For HfGe2 (Cmcm), the biaxial strain in the (001) plane was sought at which the calculated in-plane stress equals 1.77 GPa within 0.20 GPa. All runs used PET-OMAD-S in UPET. At -1, -0.5, +0.5 and +1 %, and at no other setting, runs could be performed.

The search begins at +0.5 %, where the result is 0.83 GPa. So far the result is too low, and more stretching needs more tensile stress. The search therefore moves to +1 %, where the value is 1.67 GPa. The search stops at +1 %, which gives 1.67 GPa and so meets the target.